Finding the pressure that gives TiMo (R-3m) a chosen lattice parameter a

For TiMo (R-3m), we look for the pressure at which the lattice parameter a comes to 2.9783 Å, within 0.0020 Å. Each run is a calculation with PBEsol in GPAW. Calculations are available only at the following settings: 0, 1.5, 3 and 6 GPa.

Our starting point is 0 GPa, which gives 2.9949 Å. The value so far is too high. Since pressure usually shortens the lattice parameters, the next setting should lie on the side this indicates, so we try 1.5 GPa. It gives 2.9861 Å. A linear estimate from the last two runs puts the target at about 2.8 GPa. The nearest setting we can use is 3 GPa, and it gives 2.9777 Å. That is close enough to 2.9783 Å, and the search stops after three runs.